## Finding the biaxial strain in the (001) plane at which TiRu2W (P4/mmm) reaches a target volume per atom

At which biaxial strain in the (001) plane does the volume per atom of TiRu2W (P4/mmm) reach 14.61 Å³, within 0.03 Å³? Calculations with PET-OMAD-S in UPET answer this. Runs can only be done at -3, -1.5, 0, +1.5 and +3 %. Nothing in between is available.

The first run, at 0 %, gives 14.27 Å³. We know that stretching a crystal usually gives it more volume. With the value so far too low, the next setting to try is +3 %. It gives 14.59 Å³. The target of 14.61 Å³ is met within the tolerance, and the search finishes after two runs.